The task is to find a crystal among 13 crystals that contain oxygen whose effective electron mass is 0.38 mₑ. A deviation of 0.03 mₑ is allowed. We calculate one candidate after another with AM05 in SIESTA. The structures used here come from an earlier relaxation with PBEsol. The minimum direct gap of each candidate was calculated earlier. The next table gives these values.

```
candidate           minimum direct gap (eV)
MgGa4CdO8 (F-43m)                       2.4
LaLuO3 (P3m1)                           4.4
Si2CO6 (C2)                             6.4
ZrHf3O8 (P-4m2)                         4.3
MgAlGaO4 (Imma)                         3.9
Sr2NbGaO6 (P4/mmm)                      1.4
LaYO3 (P-3m1)                           3.9
SrZr2PbO6 (I-42m)                       3.4
LuAlGa2O6 (R3)                          3.3
TaInO4 (P2/c)                           3.7
SrSnO3 (Imma)                           1.8
Ba2ZrPbO6 (P4/mmm)                      0.7
SrCaHf2O6 (Fm-3m)                       3.6
```

The choice is guided by earlier results for crystals that contain oxygen. In those, the minimum direct gap and the effective electron mass mostly increase together. A larger minimum direct gap therefore points to a larger effective electron mass.

We start with LaYO3. The result is 1.04 mₑ.

The result is above the target. The next candidate should have a smaller minimum direct gap. We take Ba2ZrPbO6, whose minimum direct gap is 0.7 eV. It gives 0.19 mₑ.

The last two results give a linear estimate. The target should lie at a minimum direct gap of about 1.4 eV. Among those left, Sr2NbGaO6 is closest at 1.4 eV. It yields 0.39 mₑ.

The result is close enough to the target. This crystal is the answer.